Finding the pressure that gives Ga2O3 (R-3c) its wanted mean nearest-neighbour distance

The aim is to find the pressure at which Ga2O3 (R-3c) attains a mean nearest-neighbour distance of 1.9312 Å, to within 0.0009 Å. Calculations with SevenNet-l3i5+D3(BJ) in SevenNet 0.13.0 provide the answer. Only the settings 0, 1.5, 3 and 6 GPa enter the calculations, so the answer must come from among them.

The first run, at 0 GPa, gives 1.9402 Å. The search now has a value that is too high. Because pressure usually brings the atoms closer together, it turns to 3 GPa, and this run produces 1.9310 Å. With this result inside the tolerance, the search concludes.